Using tblite with GFN1-xTB, we determine the biaxial strain in the (0001) plane at which the mean nearest-neighbour distance of W2Mo2Se5S3 (P3m1) comes to 2.5052 Å, allowing a tolerance of 0.0010 Å. Runs are limited to -1.6, -0.8, 0, +0.8 and +1.6 %, and no intermediate settings are available.

We begin at −1.6 %, which gives 2.4823 Å. So far the value is too low. It is known that stretching a crystal usually moves its atoms apart. The search therefore moves to −0.8 %, which gives 2.4876 Å. From the last two runs, a linear estimate puts the target at roughly +1.86 %. The run at +1.6 %, the nearest available setting, gives 2.5054 Å. The result is within the tolerance of the target value, so no further runs are needed.